Goal: the biaxial strain in the (0001) plane at which Ga4SeS3 (P3m1) has a minimum direct gap of 1.04 eV, within 0.04 eV. Calculations with PBE+D3(BJ) in SIESTA 5.4.2. The settings are limited to -1.6, -0.8, 0, +0.8 and +1.6 %.

Run 1, at 0 %, gives 1.40 eV.

The result is too high. To find the direction, a run at +1.6 % follows: 1.02 eV.

The target of 1.04 eV is met within tolerance, so the search stops here.